Which of 11 crystals that contain thallium has a maximum zone-centre phonon frequency without LO shift of 102 cm⁻¹, within 20 cm⁻¹? We calculate the maximum zone-centre phonon frequency without LO shift one candidate at a time with PBE in the unnamed plane-wave code. We already have the volume per atom of every candidate from earlier calculations. The table shows them.

```
candidate    structure  volume per atom (Å³)
KTlSnF6           P3m1                17.620
TlAuSnF6          P3m1                17.479
La3Tl       Cu3Au type                32.842
ScTl3C3       P6_3/mmc                17.650
Ba4TlCdSn2        R-3m                38.648
CsTlBrF2          Imm2                29.421
InTlBrCl          P4mm                31.599
CaTl         CsCl type                29.701
Y3ZnTlP4         P-43m                30.341
Al2GaTlSb4       P-4m2                32.135
Tl2SnCl6         Fm-3m                30.138
```

Earlier results for crystals that contain thallium show that a larger volume per atom mostly goes with a lower maximum zone-centre phonon frequency without LO shift. This guides the choice.

The search begins with ScTl3C3. The result is 524 cm⁻¹. This is too high, so we pick a crystal with a larger volume per atom: La3Tl, at 32.842 Å³. It gives 100 cm⁻¹. The result meets the target of 102 cm⁻¹, so this is our crystal.